**A screen of crystals that contain titanium for a chosen formation energy**

We search 16 crystals that contain titanium for one with a formation energy of −1.467 eV/atom, within 0.100 eV/atom, computing candidates one by one with PBE in Quantum ESPRESSO 7.5. Earlier calculations give the mean nearest-neighbour distance of each candidate, listed below.

```
candidate,structure,mean nearest-neighbour distance (Å)
Ti3Co3SiGe2,P-6,2.422
TiMn2BiO6,R3,1.998
TiVO4,P2_1/m,1.796
TiV2CrO8,C2/m,1.772
SrCaZrTiO6,I-4,2.100
Ti2IN,P-6m2,2.400
Ti2NbSi6,C222,2.573
LiTi2BiO6,P4/mmm,2.088
SrCaZrTiO6,P4/n,2.094
TiCrS3,R3c,2.394
ZrTiO4,C2/m,1.980
HfTi2Pb3O9,P4mm,2.035
TiO2,C2/m,1.863
TiCu2Mo,Pmn2_1,2.593
TiCdSeC,Pmm2,2.190
HfTi3CN3,R3m,2.162
```

For crystals that contain titanium, earlier results mostly pair a larger mean nearest-neighbour distance with a higher formation energy. Candidates are picked with this in mind. A first run on Ti3Co3SiGe2 yields −0.655 eV/atom. With the result too high, we turn to TiCdSeC, which has a smaller mean nearest-neighbour distance (2.190 Å). Result: −0.101 eV/atom. Against expectation, TiCdSeC took the value away from the target. Clearly more than mean nearest-neighbour distance matters here, and the search goes on. With the result too high, we turn to TiO2, which has a smaller mean nearest-neighbour distance (1.863 Å). Result: −3.055 eV/atom. A straight line through the last two results puts the target at a mean nearest-neighbour distance of about 2.039 Å. Of the candidates left, HfTi2Pb3O9 comes nearest with 2.035 Å, and it gives −2.358 eV/atom. A linear estimate based on the last two results gives a mean nearest-neighbour distance of about 2.255 Å. Of the remaining crystals, HfTi3CN3 is closest at 2.162 Å, and its result is −1.527 eV/atom. This crystal is the one sought, so the search ends after five runs.